Locating a crystal with a set effective electron mass among crystals of space group P3m1

Calculations with PBEsol in Quantum ESPRESSO are made for one candidate at a time to find which of 14 crystals of space group P3m1 has an effective electron mass of 0.30 mₑ to within 0.03 mₑ. For each candidate, the minimum direct gap from earlier calculations is as follows.

| candidate | minimum direct gap (eV) |
|---|---|
| Li3Ag3I5Br | 1.48 |
| CsHfTlF6 | 5.94 |
| YAlInN3 | 1.89 |
| ScAgS2 | 1.89 |
| Al4GaInP6 | 1.41 |
| Al2BSbP2 | 1.45 |
| Zn3HgTe4 | 0.37 |
| GaB2As2P | 1.28 |
| Ca2SbCl | 1.39 |
| CaZn2SeS2 | 1.60 |
| Mg2Cd2SeS3 | 1.16 |
| CaZn5O6 | 0.84 |
| AlBP2 | 1.22 |
| Al2B2PN3 | 1.24 |

Among crystals of space group P3m1, a larger minimum direct gap has mostly gone with a larger effective electron mass in earlier results, and the search uses this to choose the next candidate.

First candidate: CaZn5O6. Calculated effective electron mass: 0.20 mₑ. This is too low, so a crystal with a larger minimum direct gap is next: Al4GaInP6, with 1.41 eV. It gives 0.34 mₑ. The last two results, joined by a straight line, point to a minimum direct gap of roughly 1.25 eV. Next: Al2B2PN3 (1.24 eV), result 0.56 mₑ. Al2B2PN3 deviates from the expected trend: its value moved away from the target. Minimum direct gap alone does not determine the outcome. Continuing. Since the result is above target, Mg2Cd2SeS3 is chosen for its smaller minimum direct gap of 1.16 eV. It gives 0.17 mₑ. Too low. Moving to a larger minimum direct gap, AlBP2 (1.22 eV) is calculated and yields 0.29 mₑ. The value agrees with 0.30 mₑ within tolerance, which identifies this crystal as the one being searched for.